## Search over pressure for a target volume per atom in ZnPb3S4 (R-3m)

We run CP2K with PBE+D3(BJ) at several values of the pressure until the volume per atom of ZnPb3S4 (R-3m) lies within 0.09 Å³ of 22.61 Å³. The setup permits runs at 0, 2, 4 and 6 GPa. No intermediate or further settings enter the calculation.

Starting at 0 GPa, we find 23.33 Å³. So far the value is too high. We know that pressure lowers the volume per atom. The next run therefore uses 4 GPa and returns 22.06 Å³. Drawing a straight line through the last two results, we expect the target at about 2.3 GPa. The run at 2 GPa, the nearest setting, yields 22.66 Å³. The result meets the target of 22.61 Å³ within the tolerance, so the search stops here.